At which share of Ga replaced by Al does the lattice parameter c of Ga4AsP3 (Cm) come to 6.761 Å, within 0.002 Å? This is determined with PBEsol in the unnamed plane-wave code. Computations were restricted to 0, 25, 50, 75 and 100 %.

At 0 %, the first run yields 6.726 Å.

With the first run at an end of the range and its value too low, the remaining candidates all lie on one side. 50 % comes next and yields 6.744 Å.

From a straight line through the last two results, the target lies at about 97 %. We run at 100 %, the nearest setting available, and obtain 6.760 Å.

The result matches the target of 6.761 Å within tolerance, and no further runs are needed.